In this exercise we ask at which pressure the lattice parameter c of AgAuPdBi (R-3m) reaches 23.256 Å, within 0.060 Å. We answer the question with r2SCAN calculations in the unnamed code. You are limited to the settings 0, 5, 10 and 20 GPa, and no runs can be made at values in between.

As a starting point we take 20 GPa, and the result is 22.494 Å. Since the value is too low and pressure usually shortens the lattice parameters, there is no need to test settings on the other side. The next run, at 10 GPa, produces 22.935 Å. Fitting a straight line through the last two runs, we expect the target at about 2.7 GPa, so the next run is at 5 GPa, the nearest possible setting. It gives 23.225 Å. This meets the target of 23.256 Å within the tolerance, and the search is complete.